The surface energy is to be calculated with PET-OMat-S in UPET 0.3.1, one crystal at a time, until one of 10 films with (11-20) faces is found with a value of 2.623 J/m², within 0.090 J/m².

Before the search starts, the mean nearest-neighbour distance of the candidates is already available from earlier calculations. The values are collected here.

```
candidate,crystal structure,film,mean nearest-neighbour distance (Å)
NaBiS2(11-20),R-3m,6.0 Å,2.794
CrMoCN(11-20),P-6m2,4.2 Å,1.969
Al5As4P(11-20),R3m,4.0 Å,2.387
GaCuTe2(11-20),R-3m,6.1 Å,2.677
MgZnO2(11-20),P-6m2,7.0 Å,1.982
LuRuS2(11-20),R-3m,5.8 Å,2.442
RuMoN2(11-20),P6_3/mmc,7.1 Å,2.063
CrN(11-20),WC type,7.9 Å,1.960
Bi(11-20),R-3m,9.2 Å,3.055
TaAlSiC(11-20),R3m,6.1 Å,2.121
```

Among films with (11-20) faces, a larger mean nearest-neighbour distance has mostly gone together with a lower surface energy in earlier results. The search uses this as a guide.

1. Candidate 1 is RuMoN2(11-20), giving 1.642 J/m².
2. The value is too low, so the search turns to a smaller mean nearest-neighbour distance: CrMoCN(11-20), at 1.969 Å, gives 2.614 J/m².

The result matches the target of 2.623 J/m² within the tolerance, and this crystal is the one sought. The search ends after two runs.